We look for the strain along [1-100] under uniaxial stress at which ZrTaCN (P3m1) has a density of 10.43 g/cm³. A difference of 0.01 g/cm³ is allowed. The runs use PBE in CP2K 2026.2. The available settings are -2.4, -1.2, 0, +1.2 and +2.4 %. Runs at any other setting are not possible.

We begin with 0 % and obtain 10.36 g/cm³.

The last run gives a value that is too low. The next setting follows from the fact that stretching a crystal usually lowers its density. It is −2.4 %, and it gives 10.50 g/cm³.

Fit a straight line to the last two points. It predicts the target at about −1.2 %. So we try −1.2 %, which gives 10.43 g/cm³.

The value matches 10.43 g/cm³ within the tolerance, and no further run is needed.